This part of the report searches 14 crystals that contain bismuth for one with a maximum zone-centre phonon frequency without LO shift of 149.0 cm⁻¹, within 20.0 cm⁻¹, and the maximum zone-centre phonon frequency without LO shift of each candidate is calculated in turn with MACE-MPA-0 in MACE. The mean atomic mass of every candidate is already known and is listed in the table below.

| candidate | structure | mean atomic mass (u) |
|---|---|---|
| CuAgBi2O4 | P-6m2 | 82 |
| Ca4BiAsO | I4mm | 66 |
| LaGa2BiO6 | R32 | 58 |
| Sr2TaBiO6 | P4/mmm | 66 |
| Ba3BiN | P6_3/mmc | 127 |
| Li2BiAsO6 | R3 | 39 |
| NiRuBi2 | P-3m1 | 144 |
| RbRu2BiO6 | P4/mmm | 59 |
| AlGaBi2 | Cm | 129 |
| LaBi3O8 | Cm | 74 |
| Zr2InBiTe2 | P-4m2 | 127 |
| AlBi3O6 | Cm | 75 |
| Ca3BiPO7 | I4mm | 39 |
| Ta2Bi3N3O4 | I-4m2 | 91 |

Previous results for crystals that contain bismuth reveal a tendency for a higher mean atomic mass to accompany a lower maximum zone-centre phonon frequency without LO shift, and the candidates were chosen with this in mind.

The search begins with AlGaBi2, for which the calculation gives 245.7 cm⁻¹. Since the result is too high, I chose a crystal with a higher mean atomic mass next, namely NiRuBi2 (144 u), and it gives 154.3 cm⁻¹. That is within the tolerance, which identifies this crystal as the one being searched for.